One at a time, 10 crystals that contain calcium are calculated with PBEsol in GPAW until one has an effective electron mass of 0.15 mₑ, within 0.02 mₑ.

Each candidate has a known minimum direct gap from earlier calculations. They are as follows.

| candidate | structure | minimum direct gap (eV) |
|---|---|---|
| CaMgS2 | P4/mmm | 2.28 |
| BaCaZr2O6 | Amm2 | 3.65 |
| CaMg2As2 | P-3m1 | 1.59 |
| CaMgZn2Sn2Se8 | C2 | 1.31 |
| Ca2NCl | R-3m | 2.25 |
| Ca3AsN | Pm-3m | 0.66 |
| Ba2Ca2BiSbS | I4mm | 0.43 |
| CaSnO3 | R-3 | 3.39 |
| NaCaI3 | Pnma | 3.45 |
| SrCa2F6 | I4/mmm | 7.13 |

Earlier results for crystals that contain calcium show that those with a larger minimum direct gap mostly have a larger effective electron mass. This guides the choice here, though the rule is drawn from crystals that contain calcium only.

For CaMgS2, the first candidate, the effective electron mass is 0.33 mₑ.

Since the value is too high, Ca3AsN is chosen for its smaller minimum direct gap of 0.66 eV. Its result is 0.24 mₑ.

Above the target, so the search moves to a smaller minimum direct gap. Ba2Ca2BiSbS, with 0.43 eV, gives 0.15 mₑ.

That result meets the target of 0.15 mₑ, and the search stops after three runs.